### Screening crystals of space group F-43m by band gap

Which of these 9 crystals of space group F-43m has a band gap of 0.54 eV, within 0.06 eV? We find out by running PBE+D3(BJ) in SIESTA 5.4.2 on one candidate at a time. From earlier calculations we already have the volume per atom of each candidate, and we put them in a table.

```
candidate   volume per atom (Å³)
ZnIn4HgS8                   22.6
AlInP2                      23.1
BaNaSrClO6                  12.5
AlInBi2                     35.6
AlInAs2                     25.9
KAgSnF6                     19.3
InAlSb2                     32.3
KAgSiF6                     16.0
KAgGeF6                     17.4
```

Earlier results for crystals of space group F-43m show that those with a larger volume per atom mostly have a smaller band gap. We use that to pick which candidate to try. We begin with AlInBi2 and get 0.00 eV. The result is below the target, so we go for a smaller volume per atom. With InAlSb2, at 32.3 Å³, we get 0.52 eV. This crystal meets 0.54 eV, and we need to look no further.